There are 14 crystals that contain tin to choose from, and the target is a formation energy of -1.78 eV/atom, within 0.08 eV/atom. Each candidate gets its own PBEsol calculation in Quantum ESPRESSO.

Each candidate's mean nearest-neighbour distance has been calculated before, and the values are listed below.

| candidate | mean nearest-neighbour distance (Å) |
|---|---|
| ZnSnP2 (P-4m2) | 2.3974 |
| Sn3TeSeS (I4mm) | 2.8369 |
| LiIr2Sn (Heusler) | 2.6574 |
| HfSn2N4 (P2_1/m) | 2.0408 |
| Ti3Sn (Cmcm) | 2.7966 |
| MgSnSb2 (R3m) | 2.7761 |
| NiPdSn2 (Pmn2_1) | 2.5850 |
| Cu3Sn2Sb2 (Cm) | 2.6740 |
| Zn3SnO4 (P3m1) | 2.0062 |
| MgCdCu4Sn2S8 (P-42m) | 2.3272 |
| AuSn3 (Cu3Au type) | 3.2192 |
| Ru2SiSn (P-6m2) | 2.5715 |
| Ti2SnPb3O9 (P4/mmm) | 2.1227 |
| Sr2TiSnO6 (Fm-3m) | 2.1243 |

For crystals that contain tin, earlier calculations suggest that the formation energy is mostly higher when the mean nearest-neighbour distance is larger. The choice of candidates follows that trend.

A calculation for Sr2TiSnO6 opens the search and yields -2.78 eV/atom. Since the value is below the target, Ru2SiSn follows, its mean nearest-neighbour distance of 2.5715 Å being larger. It returns 0.00 eV/atom. Joining the last two results with a straight line points to a mean nearest-neighbour distance of roughly 2.2852 Å. That makes MgCdCu4Sn2S8, with 2.3272 Å, the next choice. It returns -0.54 eV/atom. In the end, no crystal turned up. Between 2.1243 Å and 2.3272 Å is where the mean nearest-neighbour distance of the sought crystal ought to fall, according to both the rule behind the search and the values obtained so far, but every candidate not yet tried lies outside that band. The best near miss was Sr2TiSnO6, at -2.78 eV/atom.